**Targeting a specified strain normal to the plane in Ga2CdSnO6 (P-3m1) through control of biaxial strain in the (0001) plane**

Calculations with PBE+D3(BJ), performed in VASP 6.6.1, are used to determine the biaxial strain in the (0001) plane at which the strain normal to the plane of Ga2CdSnO6 (P-3m1) equals 4.36 % to within 0.50 %. Calculations are available only at the following settings: -2, -1, +1 and +2 %.

The initial setting is +1 %. This gives -2.44 %. So far the value is too low. It is known that a crystal that is stretched in a plane usually gets thinner across it. The search therefore moves to -2 %, and the result is 4.05 %. With this result inside the tolerance, the search is complete after two runs.